The task is to find, among 10 crystals that contain calcium, a crystal with an effective electron mass of 0.153 mₑ, to within 0.020 mₑ. Each candidate is calculated separately with r2SCAN+D3(BJ) in VASP 6.6.1.

Earlier calculations give the minimum direct gap of each candidate. The table below lists these values.

| candidate | structure | minimum direct gap (eV) |
|---|---|---|
| Ca2AuP | Heusler | 0.745 |
| CaPbF4 | P4/nmm | 4.711 |
| Cs2CaH2Cl2 | P4/mmm | 4.362 |
| SrCaBr4 | P4/nmm | 4.163 |
| Na2CaH2Cl2 | P4/mmm | 3.159 |
| Ca2PbO4 | Pbam | 2.195 |
| CaH2O2 | P-3m1 | 4.968 |
| RbCa2AsSe | I-4m2 | 1.133 |
| Rb2CaH2Cl2 | P4/mmm | 4.206 |
| K2CaH2Br2 | P4/mmm | 4.028 |

Among crystals that contain calcium, a larger minimum direct gap has mostly gone with a larger effective electron mass in earlier results. This helps us decide which candidate to try.

The search opens with Ca2PbO4, whose effective electron mass turns out to be 0.393 mₑ.

That is too high, so next we pick a crystal with a smaller minimum direct gap: RbCa2AsSe, at 1.133 eV. It gives 0.298 mₑ.

The value is above the target. We therefore choose Ca2AuP, which has a smaller minimum direct gap of 0.745 eV, and obtain 0.161 mₑ.

This crystal meets the target of 0.153 mₑ. The search took three runs.